## Matching a target minimum direct gap within crystals that contain lead

Which of 9 crystals that contain lead has a minimum direct gap of 1.42 eV, within 0.05 eV? I calculate the minimum direct gap one candidate at a time with LDA in GPAW 26.7.0. The table below lists the volume per atom of every candidate, taken from earlier calculations.

| candidate | structure | volume per atom (Å³) |
|---|---|---|
| HfPdPb | half-Heusler | 20.877 |
| RbNaPb2Br6 | P4/mmm | 38.075 |
| RbNaPb2I6 | P4/mmm | 46.418 |
| RbKPb2Cl6 | P4/mmm | 33.190 |
| RbNaPb2Cl6 | P4/mmm | 33.155 |
| RbPbI2Br | Pmmm | 40.601 |
| ScTaPb2O6 | P4/mmm | 12.875 |
| ZrSnPb2O6 | P4/mmm | 13.380 |
| RbNaPb2F6 | P4/mmm | 18.930 |

Within crystals that contain lead, earlier results link a larger volume per atom to a smaller minimum direct gap in most cases. I let this steer the search. First, RbNaPb2Br6: 1.09 eV. Too low. I pick RbNaPb2Cl6, with a smaller volume per atom of 33.155 Å³, and get 1.46 eV. The result is close enough to 1.42 eV. I take this crystal as the answer.